Using r2SCAN in VASP, we determined the share of Ga replaced by In required for the lattice parameter a of AlGa3S6 (R3) to equal 6.23 Å within 0.02 Å. Runs are available at 0, 33.3, 66.7 and 100 % and at no other settings.

We began at 0 %, which yielded 6.12 Å. An extreme setting was used for the first run, and its value fell short of the target. The remaining candidates therefore all lay to one side of it. Moving to 33.3 % gave 6.23 Å. The result is within the tolerance, and no further runs were needed. In total the search took two runs.